**Searching among crystals of space group R3m that contain fluorine for a prescribed maximum zone-centre phonon frequency without LO shift**

The task is to find one of 13 crystals of space group R3m that contain fluorine whose maximum zone-centre phonon frequency without LO shift is 469.0 cm⁻¹, within 10.0 cm⁻¹. The maximum zone-centre phonon frequency without LO shift is obtained from calculations with SevenNet-0 in SevenNet 0.13.0, made for a single candidate at a time.

The table below gives the mean nearest-neighbour distance of every candidate, taken from earlier calculations.

| candidate | mean nearest-neighbour distance (Å) |
|---|---|
| SmYO2F2 | 2.356 |
| BaSnO2F2 | 2.230 |
| Pb2ClF3 | 2.560 |
| SrCaNF | 2.528 |
| BaZrO2F2 | 2.239 |
| BaHfO2F2 | 2.211 |
| LiZn5O3F5 | 2.013 |
| LiMg5O3F5 | 2.005 |
| CaTiO2F2 | 2.082 |
| LuYO2F2 | 2.290 |
| SrEuNF | 2.560 |
| CaZrO2F2 | 2.189 |
| CaHfO2F2 | 2.159 |

Earlier results for crystals of space group R3m that contain fluorine show that those with a larger mean nearest-neighbour distance mostly have a lower maximum zone-centre phonon frequency without LO shift. This guides the choice among the candidates. The first candidate is LiZn5O3F5, whose maximum zone-centre phonon frequency without LO shift comes out as 605.6 cm⁻¹. This is too high, so a crystal with a larger mean nearest-neighbour distance comes next: CaZrO2F2, whose mean nearest-neighbour distance is 2.189 Å. It gives 658.5 cm⁻¹. The result for CaZrO2F2 departs from the target, against the rule of thumb, which makes clear that the mean nearest-neighbour distance is not all that counts. The search proceeds nonetheless. Being too high, this points towards a larger mean nearest-neighbour distance. The candidate SrCaNF, with a mean nearest-neighbour distance of 2.528 Å, gives 418.5 cm⁻¹. As the last result is too low, we move to SmYO2F2, whose mean nearest-neighbour distance is smaller at 2.356 Å, and obtain 443.7 cm⁻¹. The value is below the target, and the next candidate is therefore LuYO2F2, whose mean nearest-neighbour distance of 2.290 Å is smaller. Its result is 472.6 cm⁻¹. This is the crystal that was sought, and the search ends here.